### Finding the biaxial strain in the (001) plane that gives Ni4Si3Ge (P2_1) a chosen density

For Ni4Si3Ge (P2_1), we search for the biaxial strain in the (001) plane at which the density equals 6.600 g/cm³ within 0.010 g/cm³. All runs use PBE in CP2K. The set of possible settings consists of -4.5, -3, -1.5 and 0 % and nothing in between.

The search begins at 0 %, which gives 6.408 g/cm³. The current result is too low. We use the fact that stretching a crystal usually lowers its density and choose -1.5 % as the next setting. This run gives 6.474 g/cm³.

The linear estimate from the last two runs points to about -4.4 %. We run at -4.5 %, the closest available setting, and obtain 6.602 g/cm³. The result meets the target 6.600 g/cm³ within the tolerance, and we stop here after three runs.